A sequence of runs with PBEsol in VASP 6.6.1 is carried out to identify the share of In replaced by Al at which the heat capacity at 300 K of InN (wurtzite) equals 18.35 J/(K·mol of atoms) within 0.20 J/(K·mol of atoms). The settings considered here are restricted to 0, 25, 50, 75 and 100 %.

The search is begun at 50 %, where 17.74 J/(K·mol of atoms) is found.

Since the value is too low and the direction of change is not yet known, a second calculation is carried out at 0 %, yielding 19.66 J/(K·mol of atoms).

A linear estimate from the last two runs places the target near 34 %. The closest setting available is 25 %, and it yields 18.78 J/(K·mol of atoms).

None of the available settings reproduces 18.35 J/(K·mol of atoms) within the tolerance. It lies between the values for the adjacent settings 25 % and 50 %, of which 25 % is the closer, with 18.78 J/(K·mol of atoms). A straight line through both results reaches the target at approximately 35 %.

For reference, the runs discussed above are collected in the table below in the sequence in which they were carried out.

| share replaced (%) | isobaric heat capacity at 300 K (J/(K·mol of atoms)) |
|---|---|
| 50 | 17.74 |
| 0 | 19.66 |
| 25 | 18.78 |